## Finding a wanted Fermi velocity among crystals of space group R3m that contain selenium

Among 13 crystals of space group R3m that contain selenium, I wanted to find one with a Fermi velocity of 7.6 ×10⁵ m/s, allowing 0.2 ×10⁵ m/s. Rather than calculating all of them, I computed the Fermi velocity with r2SCAN in VASP for one candidate after another. The geometries come from an earlier relaxation with PBEsol.

The table below gives the mean atomic mass of every candidate, which was known before the search began.

| candidate | mean atomic mass (u) |
|---|---|
| CdCoSe2 | 82.3 |
| GaCuSeO | 57.1 |
| MgCuSe2 | 61.4 |
| CrAgTeSe | 91.6 |
| AuBiTeSe | 153.1 |
| ZnCuSe2 | 71.7 |
| AuSbSe2 | 119.2 |
| CdHgTeSe | 129.9 |
| CrCdSe2 | 80.6 |
| BiSe3 | 111.5 |
| MnHgSeS | 91.6 |
| BeCdTeSe | 82.0 |
| KTiSe2 | 61.2 |

For crystals of space group R3m that contain selenium, previous results indicate that the Fermi velocity is mostly higher when the mean atomic mass is higher. This tells me which candidate to take next.

The first candidate is BeCdTeSe, with a Fermi velocity of 5.4 ×10⁵ m/s. Too low. The next choice is therefore AuSbSe2, with a higher mean atomic mass of 119.2 u. Its result is 7.2 ×10⁵ m/s. From the last two results, a linear estimate gives a mean atomic mass of about 127.5 u for the target. The candidate left with the closest mean atomic mass is CdHgTeSe (129.9 u), and it gives 5.1 ×10⁵ m/s. The result for CdHgTeSe moved away from the target, contrary to the rule of thumb, so the mean atomic mass is evidently not all that matters. I continue the search nonetheless. As the value is too low, I went on to AuBiTeSe, whose mean atomic mass of 153.1 u is higher. The calculation gives 7.6 ×10⁵ m/s. This is the crystal I was looking for, so the search ends here, after four runs.